Here, 10 crystals that contain niobium are candidates. One of them should have a shear modulus of 132.05 GPa, within 4.00 GPa. The candidates are calculated one by one with SevenNet-0, using SevenNet. The volume per atom of each candidate is known from earlier calculations. The values are listed below.

```
candidate,volume per atom (Å³)
TiNbC2 (P4/mmm),10.883
ZrHfNb2O8 (C222),13.957
BaSr2Nb3O9 (P-3m1),13.897
TaNbC2 (C2/m),11.346
HfNbCo2Si2 (Pmc2_1),13.978
TaNbW4 (F-43m),17.498
TaNb3V2C6 (C2/m),10.646
Nb2Mo3 (I4/mmm),16.850
Li2TaNbO6 (Amm2),14.671
Nb2VNi (Ama2),15.359
```

It has been found for crystals that contain niobium that, where the volume per atom is larger, the shear modulus is mostly lower. This guides the search.

The search begins with Li2TaNbO6. It gives 19.41 GPa. This is too low. So a crystal with a smaller volume per atom is taken next: TiNbC2, with 10.883 Å³. It gives 134.36 GPa. With this crystal, the search is complete after two runs.